Which biaxial strain in the (0001) plane gives Ga2TeSe (P3m1) the wanted in-plane stress

For Ga2TeSe (P3m1), we look for the biaxial strain in the (0001) plane at which the in-plane stress equals 2.0 GPa to within 0.2 GPa. Each run uses PBE+D3(BJ) in GPAW. The available runs cover -2.4, -1.2, +1.2 and +2.4 % and no other settings.

At +1.2 %, the first result is 1.0 GPa. The value so far is too low. Since more stretching needs more tensile stress, the next run moves to +2.4 %. It gives 2.0 GPa. This is within the tolerance, so the search stops here.